This record follows a search through 12 crystals of three elements for an effective electron mass of 0.58 mₑ, within 0.03 mₑ. Each candidate is calculated in turn with GLLB-SC, using GPAW. Before these calculations, all structures had been relaxed with PBE. Earlier calculations give the minimum direct gap for every candidate, as shown in the following table.

```
candidate         minimum direct gap (eV)
Al2GaN3 (Cm)                          5.0
MgHfAs2 (I-42d)                       2.7
Ga3As2P (Cm)                          1.2
Be3HgS4 (P3m1)                        2.0
Ga3InN4 (Cm)                          1.7
Zr3PtS8 (R-3m)                        1.3
Cs2SnCl6 (Fm-3m)                      5.0
Si5PbN8 (Pm)                          3.0
Ti3PtS8 (R-3m)                        0.7
NaYS2 (R-3m)                          5.2
GePbI4 (C2/m)                         2.6
AlIn4P5 (Imm2)                        1.8
```

In earlier results for crystals of three elements, the effective electron mass was mostly larger when the minimum direct gap was larger. The next candidate is chosen with this in mind. For the first candidate, Zr3PtS8, the effective electron mass comes out as 0.44 mₑ. Too low. Moving to a larger minimum direct gap, the search takes Be3HgS4, at 2.0 eV, which returns 0.42 mₑ. The result for Be3HgS4 moved away from the target, against the rule of thumb, so the minimum direct gap is not all that counts. The search continues. Since the value falls short of the target, Si5PbN8 was taken next because of its larger minimum direct gap of 3.0 eV. The result is 0.58 mₑ. This crystal is the one the search was for. It took three runs to find it.